Goal: find which of 11 crystals of space group P-4m2 has a band gap of 1.70 eV, within 0.10 eV. The band gap is calculated for one candidate at a time with G0W0@PBE in VASP 6.6.1. Structures were relaxed beforehand with PBE.

The mean atomic mass is already known for every candidate and is listed below.

| candidate | mean atomic mass (u) |
|---|---|
| AlBAs2 | 46.91 |
| AlBP2 | 24.93 |
| B2SbAs | 54.58 |
| Ga4P3N | 48.23 |
| AlBN2 | 16.45 |
| ZrSiO4 | 30.55 |
| SiSnC2 | 42.70 |
| Cd2TeSe | 107.85 |
| Sc2AlInN4 | 35.97 |
| GaIn3P4 | 67.26 |
| Si7Ge | 33.65 |

For crystals of space group P-4m2, earlier calculations found a smaller band gap mostly where the mean atomic mass is higher. The next candidate is picked on that basis.

1. Sc2AlInN4 is calculated first and gives 2.52 eV.
2. Since the value is too high, B2SbAs is tried next for its higher mean atomic mass of 54.58 u. It gives 1.29 eV.
3. A linear estimate from the last two results points to a mean atomic mass near 48.38 u. The closest remaining candidate is Ga4P3N, at 48.23 u, which gives 1.04 eV.
4. Contrary to the rule of thumb, Ga4P3N moved away from the target, so the mean atomic mass is not all that matters. The search continues. To raise the result, the next crystal has a lower mean atomic mass: SiSnC2, at 42.70 u. Its calculation gives 1.68 eV.

The search ends here, with this crystal as the answer.